This section looks at the minimum direct gap of SnO2 (I4_1/amd). We look for the biaxial strain in the (100) plane where it equals 2.528 eV, within 0.030 eV. All runs use PBE in FLEUR. The relaxation of the structures was done beforehand, with PBEsol. The runs are limited to -4.5, -3, -1.5 and 0 %.

The first result, at 0 %, is 1.952 eV.

The search started at one end of the range, and the result was too low. That leaves only the settings on one side. I chose -1.5 % for the next run. The result was 2.147 eV.

The last two runs give a linear estimate of about -4.4 %. The nearest available setting is -4.5 %. It gives 2.523 eV.

This result is within the tolerance. The search took three runs in total.

The table below lists all runs in the order they were made.

\begin{tabular}{lr}
\hline
strain (\%) & minimum direct gap (eV) \\
\hline
0 & 1.952 \\
-1.5 & 2.147 \\
-4.5 & 2.523 \\
\hline
\end{tabular}